## Crystals that contain aluminium: search for a prescribed estimated Vickers hardness

Among 11 crystals that contain aluminium, which one has an estimated Vickers hardness of 5.0 GPa, to within 0.3 GPa? Candidates are calculated one after the other with PBEsol in the unnamed plane-wave code.

The table below lists the previously calculated bulk modulus for each of the candidates.

```json
[
  {"candidate": "Al5Ga3Sb4As4", "structure": "Cm", "bulk modulus (GPa)": 55},
  {"candidate": "Al7As6P", "structure": "R3m", "bulk modulus (GPa)": 74},
  {"candidate": "AlGaInN3", "structure": "Cc", "bulk modulus (GPa)": 174},
  {"candidate": "AlGa2In2Sb5", "structure": "I-4m2", "bulk modulus (GPa)": 48},
  {"candidate": "AlB2SbAsP", "structure": "Cm", "bulk modulus (GPa)": 101},
  {"candidate": "Al3Ga2InP6", "structure": "P3m1", "bulk modulus (GPa)": 82},
  {"candidate": "AlGaIn2Sb4", "structure": "P-4m2", "bulk modulus (GPa)": 46},
  {"candidate": "AlGa2AsN2", "structure": "Imm2", "bulk modulus (GPa)": 128},
  {"candidate": "AlGa4P5", "structure": "R3m", "bulk modulus (GPa)": 85},
  {"candidate": "AlGa5As5P", "structure": "P3m1", "bulk modulus (GPa)": 72},
  {"candidate": "Al2GaB2As5", "structure": "Imm2", "bulk modulus (GPa)": 90}
]
```

Previous calculations on crystals that contain aluminium show a tendency for the estimated Vickers hardness to be higher when the bulk modulus is higher. This tendency informs the choice of the next candidate.

1. The first calculation is carried out for Al2GaB2As5 and yields an estimated Vickers hardness of 8.4 GPa.
2. The value lies above the target. The search therefore moves to AlGa2In2Sb5, whose bulk modulus of 48 GPa is lower, and obtains 3.8 GPa.
3. On a linear estimate from the last two results, the target corresponds to a bulk modulus of about 59 GPa. The candidate nearest to this is Al5Ga3Sb4As4, at 55 GPa, and the calculation gives 4.5 GPa.
4. This is too low, so a crystal with a higher bulk modulus is chosen next: AlGa5As5P, with a bulk modulus of 72 GPa. It gives 6.5 GPa.

After four runs, the workflow stops with no result in the required range. The selection rule, applied to the values computed so far, indicates a bulk modulus between 55 GPa and 72 GPa for the wanted crystal. None of the candidates not yet computed lies in this range. The value closest to it is 4.5 GPa, obtained for Al5Ga3Sb4As4.